Screening of crystals of space group P4/nmm for longitudinal speed of sound

For 13 crystals of space group P4/nmm, the question is which one reaches a longitudinal speed of sound of 2.495 km/s within 0.100 km/s. One candidate after another is calculated with PBEsol, using Quantum ESPRESSO. Known from earlier calculations, the mean nearest-neighbour distance of the candidates is as follows.

```
candidate    mean nearest-neighbour distance (Å)
TiCu                                      2.5634
TaMoN                                     2.1654
NaLiS                                     2.5630
BaIF                                      2.9686
CsMnSb                                    3.0327
Na2GaH4ClO4                               1.3989
WSiAs                                     2.5556
NaZnAs                                    2.7272
PbBrF                                     2.7458
Na2InH4ClO4                               1.4143
HfSiS                                     2.5836
WMo                                       2.7157
PbClF                                     2.6989
```

For crystals of space group P4/nmm, earlier results indicate that the longitudinal speed of sound is mostly lower where the mean nearest-neighbour distance is larger. This trend guides the choice. As a starting point, WSiAs is calculated, giving a longitudinal speed of sound of 5.365 km/s. The value is above the target. Moving to a larger mean nearest-neighbour distance, the search turns to CsMnSb (3.0327 Å), which gives 2.493 km/s. That crystal meets the target of 2.495 km/s, and the search stops here.